# Step by step: choosing the strain along [110] under uniaxial stress for a wanted volume per atom in KTaO3 (cubic perovskite)

Our goal was a volume per atom of 12.623 Å³, within 0.010 Å³, for KTaO3 (cubic perovskite). The question was which strain along [110] under uniaxial stress gave this, and we found out by calculation with PBEsol in CP2K 2026.2. We restricted ourselves to -1.5, 0, +1.5 and +3 %, because no calculations could be carried out at any other setting.

We started at 0 % and got 12.525 Å³. We were too low at this stage. Since stretching a crystal usually gives it more volume, we moved to +1.5 %, on the side that should correct this. That run gave 12.618 Å³. This was within the tolerance, so the search stopped here.